Target: a formation energy of −0.7414 eV/atom ± 0.0020 eV/atom for In2CdSe4 (I-4). Parameter varied: share of Se replaced by S. Method: r2SCAN, VASP. The available settings are limited to 0, 25, 50, 75 and 100 %, and each run uses one of these.

At 100 % the first result is −0.7742 eV/atom.

Since the result at the extreme setting was already too low, the search continues on the one remaining side with 75 %, which gives −0.7623 eV/atom.

Drawing a straight line through the two latest results puts the target near 31 %, so the next run is at 25 %. It gives −0.7415 eV/atom.

With this result inside the tolerance, the search is concluded.